Search over biaxial strain in the (001) plane for GaSb (zinc blende): the in-plane stress should come to 1.54 GPa within 0.20 GPa. Calculations: PBE, VASP 6.6.1. Only the settings -2, -1, +1 and +2 % are open for runs.

First run at +1 %: 0.73 GPa.

Current value: too low. It is known that more stretching needs more tensile stress. This points to +2 % as the next setting, and it gives 1.42 GPa. That is near enough to 1.54 GPa, so the search ends after two runs.